# Biaxial strain in the (0001) plane required for a target band gap in W3MoSe7S (P3m1)

For W3MoSe7S (P3m1), the biaxial strain in the (0001) plane is sought at which the band gap equals 0.74 eV to within 0.01 eV. The runs are done with rev-vdW-DF2 in VASP 6.6.1. Runs are available only at -1, 0, +1 and +2 %.

The first run, at 0 %, gives 0.83 eV. The value is above the target. To find the direction, a second run is made at +2 %, giving 0.56 eV. A linear estimate from the last two results puts the target near +0.7 %. The closest setting is +1 %, which gives 0.74 eV. The target of 0.74 eV is met within the tolerance, and the search is complete.